## Finding the biaxial strain in the (001) plane that gives Mn3Co2Ni7 (P2/m) a target volume per atom

Here I determine, with MEAM calculations in LAMMPS 22 Jul 2025, the biaxial strain in the (001) plane at which Mn3Co2Ni7 (P2/m) has a volume per atom of 11.21 Å³ within 0.02 Å³. Runs were possible only at -0.8, 0, +0.8 and +1.6 %, so the answer is limited to these settings.

I start at +0.8 %, which gives 11.38 Å³. So far the result is too high, and stretching a crystal usually gives it more volume. I therefore tried -0.8 % next and got 11.17 Å³. The target lies between the results at -0.8 % and +0.8 %, so I try 0 %, which lies between them. It gives 11.27 Å³. None of the available settings gives a result within the tolerance. The target of 11.21 Å³ sits between the values for -0.8 % and 0 %, which are neighbours. Of the two, -0.8 % is closer, at 11.17 Å³. Drawing a straight line between them, I estimate the target at about -0.48 %.